The question is at which strain along [100] under uniaxial stress the mean nearest-neighbour distance of Al6CuRu2 (C2/m) reaches 2.5950 Å, within 0.0004 Å. I answered it with vdW-DF-cx calculations in SIESTA. Runs are limited to -1.2, 0, +1.2 and +2.4 %, and no other settings are available.

First run: +1.2 %, giving 2.5916 Å. That falls short of the target. To find the direction, the second run is at +2.4 %, giving 2.5878 Å. A straight-line fit to the last two runs points to about +0.1 %. The nearest setting is 0 %, with a result of 2.5939 Å. Still not there, though the change went the right way. The next run, at -1.2 %, gives 2.5958 Å. So the search ends without a match. The results for -1.2 % and 0 % bracket 2.5950 Å, but both are outside the tolerance. The nearest is -1.2 % at 2.5958 Å, and a linear interpolation suggests the target would be reached at about -0.7 %.